**Pressure needed for a given density of LaLuAl2O6 (P4/mmm)**

This search looks for the pressure at which LaLuAl2O6 (P4/mmm) has a density of 7.9 g/cm³, within 0.1 g/cm³. Each run uses HSE06 in VASP. Runs are available only at 0, 3, 6 and 12 GPa.

At 0 GPa, the first run gives 7.5 g/cm³.

The last result was too low. The next setting was chosen on the side indicated by a known effect. That effect is that pressure raises the density. With 3 GPa, the value is 7.6 g/cm³.

From a straight line through the last two runs, the target lies at about 12.0 GPa. At 12 GPa, the nearest setting, the result is 7.9 g/cm³.

No further runs are needed. The tolerance is met.